**Finding a target density of states near the Fermi level among crystals that contain nickel**

The task: find, among 14 crystals that contain nickel, a crystal whose density of states near the Fermi level equals 1.098 states/eV per atom to within 0.040 states/eV per atom. WC calculations in SIESTA 5.4.2 handle one candidate at a time. Before these calculations, PBEsol relaxes the crystal structures. The table below lists the known mean atomic mass of each candidate.

\begin{tabular}{lrr}
\hline
candidate & structure & mean atomic mass (u) \\
\hline
FeCo2Ni & I-4m2 & 58.10 \\
LaNiPtSi2 & I4mm & 89.77 \\
Ni2SiGe & Pmc2\_1 & 54.53 \\
FeNi6Pt & Fm-3m & 75.39 \\
NiSi & P2\_13 & 43.39 \\
La2NiSnO6 & P4/mmm & 55.12 \\
CoNi2Pt & Cmmm & 92.85 \\
Fe2CoNi & P4/mmm & 57.33 \\
CoNi2Cu & Pmm2 & 59.97 \\
NiPdSi2 & Pmc2\_1 & 55.32 \\
Co2Ni2Pt3Ru & P4mm & 115.20 \\
NiCu2Sn & Amm2 & 76.12 \\
NiB & Cmcm & 34.75 \\
Fe2CoNiB2 & Cm & 41.82 \\
\hline
\end{tabular}

Among crystals that contain nickel, a higher mean atomic mass mostly goes with a higher density of states near the Fermi level, according to earlier results. This guides our choice of candidates.

1. First we compute CoNi2Pt and find a density of states near the Fermi level of 1.360 states/eV per atom.
2. The value lies above the target, so the next candidate has a lower mean atomic mass: FeNi6Pt at 75.39 u, giving 1.116 states/eV per atom.

The result satisfies the target 1.098 states/eV per atom, so the search ends here. It takes two runs.